## Selection of a crystal with a given bulk modulus from crystals that contain bismuth

For 12 crystals that contain bismuth, the bulk modulus is computed one by one with SevenNet-l3i5 using SevenNet, until a value of 27.10 GPa within 4.00 GPa is found.

In the following table, the formation energy known from earlier calculations is shown for each candidate.

| candidate | structure | formation energy (eV/atom) |
|---|---|---|
| AlGaIn4Bi4P2 | C222 | −0.01 |
| Ba2NbBiO6 | P4/mmm | −2.30 |
| Ag3Bi2SbSe6 | P-3m1 | −0.24 |
| K2NbBiO6 | Fm-3m | −1.75 |
| Bi5SbAs6 | Cm | 0.05 |
| Pd3Bi2O2 | R-3m | −0.24 |
| NaLiBi2O6 | R3 | −1.17 |
| AlIn3Bi2P2 | R3m | −0.03 |
| NbCu2BiO6 | R-3 | −1.31 |
| BiSb5As6 | Cm | 0.04 |
| Cd2BiSbO6 | R3 | −1.24 |
| AlInBiP | P3m1 | −0.10 |

For crystals that contain bismuth, a lower bulk modulus has mostly been found together with a higher formation energy in earlier results, and candidates are chosen on this basis.

The first crystal calculated is AlIn3Bi2P2, with a bulk modulus of 40.41 GPa. As the value lies above the target, BiSb5As6 is selected, having a higher formation energy of 0.04 eV/atom. It gives 26.91 GPa. The search is ended here, since this crystal is the one sought. It was found after two runs.